This search covers 9 hafnium vacancies and targets a defect formation energy of 3.14 eV within 0.50 eV. The defect formation energy is calculated for each candidate in turn, with LDA in the unnamed code.

Earlier calculations give the maximum shift of a host atom of each candidate, listed below.

| candidate | crystal structure | defect | max. shift of a host atom (Å) |
|---|---|---|---|
| Hf2SiSnO8 | I-4m2 | Hf vacancy (4-fold site), cell of 23 atoms | 0.263 |
| ZrHfO4 | P-4m2 | Hf vacancy, +2.4% biaxial strain in the (001) plane, cell of 47 atoms | 0.253 |
| Hf3Ni2Si3 | Cmcm | Hf vacancy (16-fold site), cell of 47 atoms | 0.139 |
| CaHfNi2C2 | P-4m2 | Hf vacancy, cell of 23 atoms | 0.118 |
| HfTa2C3 | Immm | Hf vacancy, cell of 29 atoms | 0.102 |
| Hf3TaNb2N6 | P3m1 | Hf vacancy (site 3 of 3), cell of 47 atoms | 0.062 |
| Hf5NbC6 | P-3m1 | Hf vacancy (site 3 of 3), cell of 47 atoms | 0.072 |
| Zr2HfTiO8 | I-4 | Hf vacancy, cell of 47 atoms | 0.215 |
| Hf4CN2 | I4/mmm | Hf vacancy (5-fold site), cell of 34 atoms | 0.115 |

We are guided by a trend from earlier results for hafnium vacancies: a larger maximum shift of a host atom mostly comes with a higher defect formation energy.

We start with the Hf vacancy in Zr2HfTiO8, which gives 17.65 eV. The value is above the target. The next candidate should have a smaller maximum shift of a host atom. The Hf vacancy in Hf3TaNb2N6 has 0.062 Å, and it gives 2.92 eV. This crystal is the one we were looking for, and the search ends here after two runs.